The share of As replaced by P at which K2NaAlAs2 (Ibam) reaches a target longitudinal speed of sound

At which share of As replaced by P does the longitudinal speed of sound of K2NaAlAs2 (Ibam) come to 3.899 km/s, within 0.040 km/s? I answered this with calculations using PET-OMat-S in UPET. Only 0, 25, 50, 75 and 100 % can be used as settings.

The first run, at 100 %, gives 4.794 km/s. First run: an extreme setting, and the value is too high. There is nothing further out in that direction, so the search moves the other way. 50 % gives 4.185 km/s.

A linear estimate from the last two points gives about 27 %, so I chose the nearest available setting, 25 %. This yields 4.006 km/s. Drawing a straight line through the two most recent results puts the target at roughly 10 %. The nearest setting I can use is 0 %. It gives 3.828 km/s. The search ends without a setting inside the tolerance. Settings 0 % and 25 % are neighbours and bracket the target of 3.899 km/s, yet both miss it. I report 0 % as the closest, giving 3.828 km/s, and a linear interpolation between 0 % and 25 % places the target at roughly 10 %.